### Which pressure gives HfTi2NbN4 (Pmm2) the lattice parameter c we want

Take HfTi2NbN4 (Pmm2). Which pressure gives it a lattice parameter c of 6.131 Å, to within 0.002 Å? We'll find out by running PBEsol in SIESTA. The choices are 0, 1.5, 3, 4.5 and 6 GPa. Those are the only settings we can run.

We start at 0 GPa. That gives 6.152 Å. Our value is too high. Because pressure usually shortens the lattice parameters, the next step is 1.5 GPa. It gives 6.142 Å. The straight line through the last two results reaches the target near 3.2 GPa. So next is 3 GPa, the closest we have. That gives 6.132 Å. That is inside the tolerance. We end the search after three runs.